Using VASP at the PBEsol level, we search for the share of Sn replaced by Nb at which the work function of SnS2 (single layer) equals 5.433 eV within 0.020 eV. The set of settings at which runs were possible comprises 25, 50, 75 and 100 % and no others.

The search starts at 100 % and returns 5.389 eV.
A result that is too low at the outermost setting leaves only one direction open. The subsequent run therefore used 75 %, for which the value was 5.434 eV.
This falls within the tolerance, and the search is accordingly concluded.